We want to find the pressure at which the Fermi velocity of TiSnN2 (R-3m) reaches 2.760 ×10⁵ m/s, within 0.001 ×10⁵ m/s. To answer this, we run PBEsol calculations in VASP. Keep in mind that runs are possible at 0, 5, 10 and 15 GPa and at no other settings.

Our starting point is 0 GPa. There the result is 2.868 ×10⁵ m/s. Too high at the first, end-of-range setting. That leaves settings on one side only. The next, 5 GPa, gives 2.802 ×10⁵ m/s. A linear estimate from the last two runs points to about 8.2 GPa. The nearest setting we can use is 10 GPa, and it gives 2.764 ×10⁵ m/s. That step helped, though not enough, so we continue to 15 GPa. The result there is 2.761 ×10⁵ m/s. Since this falls within the tolerance, the search ends after four runs.